For 9 sheets that contain tellurium, PBE+D3(BJ) calculations in Quantum ESPRESSO determine the electron affinity one crystal at a time until one matches 3.872 eV within 0.030 eV. From earlier calculations, the mean nearest-neighbour distance of every candidate is known:

```
candidate	form	mean nearest-neighbour distance (Å)
BiSbTeSe2	2 layers	2.903
BiSbTe2S	single layer	2.962
In4Te2SeS	2 layers	2.669
Al2TeSe	2 layers	2.549
Bi2Te2S	2 layers	3.007
Li2TeO3	2 layers	1.902
Bi2Te3	3 layers	3.098
GaTe	2 layers	2.564
InTe	single layer	2.823
```

This trend holds for sheets that contain tellurium in earlier results: as the mean nearest-neighbour distance gets larger, the electron affinity mostly gets larger. It guides which candidate comes next.

Bi2Te2S comes first and gives an electron affinity of 4.492 eV. Too high, so we choose In4Te2SeS, whose mean nearest-neighbour distance is smaller at 2.669 Å. Its result is 4.366 eV. That is too high, so the next candidate has a smaller mean nearest-neighbour distance: Al2TeSe, at 2.549 Å. It gives 3.879 eV. That matches the target of 3.872 eV within the tolerance, and the search ends after three runs.